Target: mean nearest-neighbour distance of SiS2 (CdI2 type) equal to 2.2832 Å, within 0.0020 Å. The pressure needed is found from rev-vdW-DF2 calculations in VASP. Only the settings 0, 2, 4 and 8 GPa are available for calculation.

The first run is made at 0 GPa. Result: 2.3178 Å. Result so far: too high. It is known that pressure usually brings the atoms closer together. Accordingly, 2 GPa was run next and gave 2.3077 Å. A straight line through the last two runs reaches the target at about 6.9 GPa. The nearest available setting, 8 GPa, gives 2.2821 Å. This is within the tolerance, and the search ends.